# Mg2Zn3O5 (Imm2): determination of the strain along [100] under uniaxial stress that yields a specified volume per atom

At which strain along [100] under uniaxial stress does Mg2Zn3O5 (Imm2) attain a volume per atom of 11.660 Å³, within 0.009 Å³? The question was addressed by a series of PBEsol calculations in VASP. Only the settings -4.5, -3, -1.5 and 0 % can be used for the runs.

The search was started at -3 %, where a value of 11.736 Å³ was obtained.

Because stretching a crystal usually gives it more volume, a result that is too high indicates on which side the next setting lies. -4.5 % was therefore run, giving 11.666 Å³. This lies within the tolerance, and the search was completed.